A screen of crystals that contain magnesium for a given minimum direct gap

Here we have 11 crystals that contain magnesium. We want one whose minimum direct gap is 1.19 eV, give or take 0.20 eV. The runs use revPBE+D3(BJ) in CP2K 2026.2, one candidate at a time. The crystal structures were relaxed beforehand with PBEsol. The known values of the mean atomic mass are these:

```
candidate   structure  mean atomic mass (u)
Lu2MgO4        I4/mmm                    63
MgSiO3           C2/m                    20
MgZnO2         Pmc2_1                    30
MgAl2O4        spinel                    20
KNaMgF4          I4mm                    23
MgHg2SeS2       I-4m2                    95
Sr3MgHF7         Amm2                    35
MgO          wurtzite                    20
MgZnCdO3         P3m1                    42
MgCd3Se2S2       Amm2                    73
Mg2SeS           R-3m                    40
```

Among crystals that contain magnesium, a higher mean atomic mass mostly goes with a smaller minimum direct gap. Earlier results show this. It guides our choice.

We start with Mg2SeS. The result is 2.63 eV. The result is too high. A crystal with a higher mean atomic mass should help. We choose Lu2MgO4, at 63 u, and get 3.58 eV. Against the rule of thumb, Lu2MgO4 takes us away from the target. The mean atomic mass is not the only factor. The search continues. To lower the result, MgHg2SeS2 is chosen, whose mean atomic mass is higher (95 u). Its value is 0.34 eV. Too low. We need a lower mean atomic mass, so we take MgCd3Se2S2 (73 u). It gives 1.32 eV. It is within the tolerance, so the search ends with this crystal.